Which of 8 crystals that contain zirconium has a formation energy of -2.4616 eV/atom, within 0.0800 eV/atom? Formation energy is calculated one candidate at a time with PBE in the unnamed plane-wave code.

From earlier calculations, the candidates have the following mean nearest-neighbour distances.

| candidate | structure | mean nearest-neighbour distance (Å) |
|---|---|---|
| Zr2V2SiGe | P4mm | 2.6297 |
| ZrHf2SnS8 | I-42m | 2.5043 |
| Zr3HfO8 | C2/m | 2.1087 |
| ZrCu | Cmcm | 2.6557 |
| PbZrO3 | cubic perovskite | 2.2666 |
| ZrWSi2 | Pmc2_1 | 2.5462 |
| ZrHfGe2O8 | C222 | 1.9507 |
| ZrTi2Pb3O9 | P4mm | 2.0336 |

Among crystals that contain zirconium, a larger mean nearest-neighbour distance has mostly gone with a higher formation energy in earlier results. The choice follows this.

The first candidate, ZrHf2SnS8, gives -1.0982 eV/atom.

To bring the result down, Zr3HfO8 was tried, having a smaller mean nearest-neighbour distance of 2.1087 Å. It gives -3.3914 eV/atom.

The last two results, joined by a straight line, reach the target at a mean nearest-neighbour distance of approximately 2.2691 Å. The next candidate is therefore PbZrO3 (2.2666 Å), giving -2.4236 eV/atom.

This crystal lies within tolerance of the target, and the search is complete.